Band gap of ZnHg3Te2Se2 (Cm) as a function of thickness of a film with (010) faces

We determine, with PBEsol in the unnamed plane-wave code, the thickness of a film with (010) faces at which ZnHg3Te2Se2 (Cm) attains a band gap of 0.864 eV to within 0.040 eV. Calculations are available only at 4.4, 6.6, 8.7 and 10.9 Å.

Starting at 8.7 Å gives 0.758 eV.

A second point is needed, as the value is too low and its trend unknown. At 6.6 Å, it is 0.884 eV. This is within tolerance of the target, and no further runs are needed.